# Screening crystals that contain aluminium for a desired minimum direct gap

The question considered here is which of 13 crystals that contain aluminium reaches a minimum direct gap of 1.37 eV to within 0.09 eV. Calculations in FLEUR with PBEsol address it, candidate by candidate. Structural relaxation had been carried out beforehand with PBE, and the resulting structures were used without further change.

For all candidates, the mean atomic mass is known in advance and is given below.

| candidate | structure | mean atomic mass (u) |
|---|---|---|
| YAl2N3 | P-3m1 | 31 |
| TiAl2PbO6 | I-42m | 41 |
| Al2S3 | R-3 | 30 |
| AlGa2InO6 | Cm | 38 |
| Al2SbAs | R3m | 63 |
| AlN | P6_3/mmc | 20 |
| Ga3AlN4 | R-3m | 37 |
| Al5InN6 | P31m | 28 |
| Sc2AlN3 | Immm | 26 |
| AlGaO3 | R-3c | 29 |
| AlInAsP | Pmm2 | 62 |
| AlInCu2O4 | P2/m | 42 |
| ScAl2GaN4 | Pm | 28 |

For crystals that contain aluminium, previous results suggest that the mean atomic mass and the minimum direct gap tend to move in opposite directions: those with a higher mean atomic mass mostly have a smaller minimum direct gap. This serves as a guide in the present search.

1. The search begins with ScAl2GaN4, for which the calculation gives 3.18 eV.
2. Since the result exceeds the target, the next candidate is chosen with a higher mean atomic mass. This is AlInAsP, with a mean atomic mass of 62 u, and its calculation yields 0.81 eV.
3. Since the result falls short of the target, the next candidate is chosen with a lower mean atomic mass. This is AlInCu2O4, with a mean atomic mass of 42 u, and its calculation yields 0.98 eV.
4. To raise the result, a candidate with a lower mean atomic mass is selected, namely Ga3AlN4 (37 u). It yields 1.38 eV.

The result matches the target of 1.37 eV within the tolerance, so this crystal is identified as the one sought.